Search among crystals that contain niobium for a specified mean nearest-neighbour distance

For 10 crystals that contain niobium, the task is to find one whose mean nearest-neighbour distance equals 2.7178 Å within 0.0300 Å, by calculating the mean nearest-neighbour distance of single candidates in MACE with MACE-MPA-0. The table below lists the candidates together with their mean atomic mass, which is available beforehand.

```
candidate    structure  mean atomic mass (u)
ZrNbSiC            R3m                  56.1
Ta3Nb2C5            Cm                  78.9
Nb5VN6             P-6                  50.0
Nb2MoSi6          C222                  50.0
NbCoRu2         P4/mmm                  88.5
Ba4Hf3NbO12      Im-3m                  68.5
MgNb         CsCl type                  58.6
Nb2Ni           I4/mcm                  81.5
BaNb2PbO6       P4/mmm                  62.6
Li4NbO4           I4/m                  20.5
```

Among crystals that contain niobium, a higher mean atomic mass has mostly been found together with a larger mean nearest-neighbour distance in earlier results, and the search is guided accordingly. The search begins with BaNb2PbO6, giving 2.2368 Å. Being below the target, the result points to a higher mean atomic mass. For NbCoRu2 (mean atomic mass 88.5 u), the calculation gave 2.7024 Å. This is within the tolerance of the target, so this crystal is the one sought, and the search was ended after two runs.